## Pressure as a means of setting the Fermi velocity of ZrInCu2 (Heusler)

For ZrInCu2 (Heusler), we seek the pressure that yields a Fermi velocity of 6.96 ×10⁵ m/s to within 0.01 ×10⁵ m/s, by means of PBEsol calculations in FLEUR MaX-R8.1. The search is restricted to the discrete settings 0, 2, 4, 6 and 8 GPa.

A first run is performed at 0 GPa and gives 6.89 ×10⁵ m/s.

Because the first run, performed at the limiting setting, fell short of the target, the search is confined to one side, and 2 GPa is evaluated next, yielding 6.96 ×10⁵ m/s. The result agrees with 6.96 ×10⁵ m/s to within the tolerance, so the search ends here, after two runs in total.